### Screening films that contain lanthanum for a target surface energy

Which of 15 films that contain lanthanum has a surface energy of 1.53 J/m², within 0.03 J/m²? I calculate the surface energy with LDA in VASP 6.6.1, one candidate at a time. The table gives the mean nearest-neighbour distance of each candidate, taken from earlier calculations.

```
candidate	crystal structure	film	mean nearest-neighbour distance (Å)
La2NiSi3(11-20)	P-6m2	8.1 Å	2.5095
LaY(11-20)	WC type	5.3 Å	3.3355
LaCl3(0001)	P6_3/m	10.8 Å	2.7932
LaGa3Pd(100)	I-4m2	8.5 Å	2.5845
LaRhO3(100)	Pnma	5.7 Å	2.0436
LaMgSi(110)	I4_1md	7.7 Å	2.7015
LaNiBN(100)	P4/nmm	5.6 Å	1.8127
LaAuSb2(100)	P4/nmm	4.4 Å	2.8217
LaYSc2O6(010)	Cm	5.1 Å	2.0243
LaDyZnCd(110)	F-43m	5.2 Å	2.9549
LaYO3(010)	P2_1/m	3.7 Å	2.1610
LaPd2Sb2(100)	P4/nmm	4.6 Å	2.6896
LaNdO3(11-20)	P3m1	3.8 Å	2.1836
La2O3(0001)	P-3m1	5.9 Å	2.3882
La2AlGaO6(11-20)	R-3	5.4 Å	1.9368
```

The choice follows what earlier results show for films that contain lanthanum, namely that the surface energy tends to fall as the mean nearest-neighbour distance rises.

I start with LaNiBN(100), which gives 1.92 J/m². Above the target. A crystal with a larger mean nearest-neighbour distance comes next, La2O3(0001) with 2.3882 Å, giving 0.92 J/m². The straight line through the last two results crosses the target at a mean nearest-neighbour distance near 2.0371 Å. The nearest candidate still open is LaRhO3(100), with 2.0436 Å, and its result is 1.56 J/m². This is the crystal I was looking for, so the search ends here.